The aim is to find the biaxial strain in the (11-20) plane that brings the band gap of AlAgO2 (P6_3/mmc) to 1.346 eV, to within 0.020 eV. Calculations use AM05 in ABINIT 10.8.3. All crystal structures used here come from an earlier relaxation with r2SCAN. We can run at -1.5, -0.75, 0, +0.75 and +1.5 % only.

Starting at 0 %, the calculation yields 1.518 eV.

This lies above the target. A second run at +1.5 % sets the direction and gives 1.344 eV. This lies within the tolerance of the target, so the search ends after two runs.